**Biaxial strain in the (001) plane required for a given strain normal to the plane in SiGeC (Imm2)**

At which biaxial strain in the (001) plane does the strain normal to the plane of SiGeC (Imm2) reach −1.543 %, within 0.200 %? This is determined by calculations with PBEsol in VASP. The available settings are limited to -2, -1, +1 and +2 %.

A first run at +1 % gives −0.843 %.

Because a crystal that is stretched in a plane usually gets thinner across it, and the value obtained so far is too high, the search was moved to +2 %. This run gave −1.613 %.

The value is within the tolerance, and the search was stopped here, after two runs.

The interpolated setting for −1.543 % is about +1.91 %.